A wanted mean nearest-neighbour distance among crystals that contain niobium: search notes

Question: which of the 10 crystals that contain niobium has a mean nearest-neighbour distance of 2.7950 Å, within 0.0200 Å? I calculate the mean nearest-neighbour distance with PBE+SOC in VASP 6.6.1, one candidate at a time.

The mean atomic mass of each candidate, known before the search:

```json
[
  {"candidate": "NbRu", "structure": "Cmmm", "mean atomic mass (u)": 96.99},
  {"candidate": "TaNbW2", "structure": "F-43m", "mean atomic mass (u)": 160.38},
  {"candidate": "NbN", "structure": "rock salt", "mean atomic mass (u)": 53.46},
  {"candidate": "NbRh3", "structure": "Cu3Au type", "mean atomic mass (u)": 100.41},
  {"candidate": "NbRu", "structure": "CsCl type", "mean atomic mass (u)": 96.99},
  {"candidate": "Nb3Ag", "structure": "Cu3Au type", "mean atomic mass (u)": 96.65},
  {"candidate": "NbRu", "structure": "R-3m", "mean atomic mass (u)": 96.99},
  {"candidate": "NbC", "structure": "WC type", "mean atomic mass (u)": 52.46},
  {"candidate": "NbRu", "structure": "P4/mmm", "mean atomic mass (u)": 96.99},
  {"candidate": "NbW2", "structure": "I4/mmm", "mean atomic mass (u)": 153.53}
]
```

I go by a trend from earlier results for crystals that contain niobium: the ones with a higher mean atomic mass mostly also have a larger mean nearest-neighbour distance. The first crystal I calculate is NbW2, with a mean nearest-neighbour distance of 2.7644 Å. Too low, so next a crystal with a higher mean atomic mass: TaNbW2, at 160.38 u. It gives 2.8020 Å. That is the one. I stop here.